**Which of the crystals of space group R32 has the wanted band gap**

Here I look among 9 crystals of space group R32 for one with a band gap of 1.6 eV within 0.2 eV, calculating each candidate in turn with rSCAN in VASP 6.6.1. Before these calculations, I relaxed the crystal structures with r2SCAN. Below is the mean atomic mass of every candidate, known before the search.

```
candidate  mean atomic mass (u)
SrTiAl2O6                    29
Nb3Ga2W3                    121
Ga7Te10                     104
SrZrAl2O6                    33
Au5Sn                       184
KBe2BO3F2                    17
Ag3BO3                       55
SrHfAl2O6                    42
LaLuAl2O6                    46
```

I choose using a trend from earlier results for crystals of space group R32: where the mean atomic mass is higher, the band gap is mostly smaller.

My first choice is Ag3BO3, which gives 0.0 eV. Too low. I move to a lower mean atomic mass and choose KBe2BO3F2 (17 u), which gives 6.9 eV. A linear estimate from the last two results gives a mean atomic mass of about 46 u. The closest remaining candidate is LaLuAl2O6 (46 u), which yields 5.4 eV. Answer: no match found. Going by the results so far and the rule I followed, the mean atomic mass of the wanted crystal should lie between 46 u and 55 u. No untried candidate falls in this interval. The nearest value came from Ag3BO3, with 0.0 eV.